The question is at which share of Cu replaced by Au the mean nearest-neighbour distance of Mn3Cu3Sn2 (Amm2) reaches 2.82 Å, within 0.01 Å. I answered it with PBE calculations in GPAW. Keep in mind that I can only compute at 0, 33.3, 66.7 and 100 %.

My first run was at 33.3 %, which gives 2.69 Å.

That is too low, and one run doesn't tell me which way to go, so I made a second run at 66.7 %. It gives 2.78 Å.

Right direction, not far enough. Going on to 100 % gives 2.82 Å.

Since this is within the tolerance, I ended the search here.